Which of these 12 crystals that contain silicon has a volume per atom of 10.21 Å³, within 0.70 Å³? The volume per atom is calculated for one candidate at a time with PBE in VASP. For guidance, here is the known mean atomic mass of each candidate.

```
candidate     structure  mean atomic mass (u)
Si2N              P-4m2                  23.4
Hf3Si2F          I4/mmm                 101.8
Si2S             I4/mmm                  29.4
Si3C4             P-3m1                  18.9
TiTa3Si8             P1                  67.9
Co2Si              Pnma                  48.7
IrSi2Ge2         P3_121                  78.7
La3Si2F          P4/mmm                  82.0
Si2C       antifluorite                  22.7
K3Si4             Pm-3m                  32.8
Mg8Si4H            Cmmm                  23.7
Si2BO3             P4mm                  19.2
```

For crystals that contain silicon, the mean atomic mass and the volume per atom have mostly risen together in earlier results. So we pick candidates with that in mind.

1. The search opens with Mg8Si4H, whose volume per atom is 19.76 Å³.
2. The result is too high. We move to Si2BO3, whose mean atomic mass is lower at 19.2 u, and get 11.86 Å³.
3. That is above the target. A crystal with a lower mean atomic mass should help, so Si3C4 (18.9 u) is next, giving 9.91 Å³.

That matches 10.21 Å³ within the tolerance, so this is our crystal.